**Strain along [111] under uniaxial stress required for a given mean nearest-neighbour distance in CdTe (zinc blende)**

Target: mean nearest-neighbour distance of CdTe (zinc blende) equal to 2.8110 Å, within 0.0005 Å. The strain along [111] under uniaxial stress needed is found from PBEsol calculations in Quantum ESPRESSO. No settings other than -1, -0.5, 0, +0.5 and +1 % can be run.

A first run at +1 % gives 2.8175 Å.

Because stretching a crystal usually moves its atoms apart, and the value obtained so far is too high, the search was moved to +0.5 %. This run gave 2.8165 Å.

The value moved toward the target without reaching it. At 0 %, further along, 2.8155 Å is obtained.

Right direction, too short a step. A run further on, at −0.5 %, gives 2.8112 Å.

The result lies within the tolerance of the target, so the search was ended after four runs.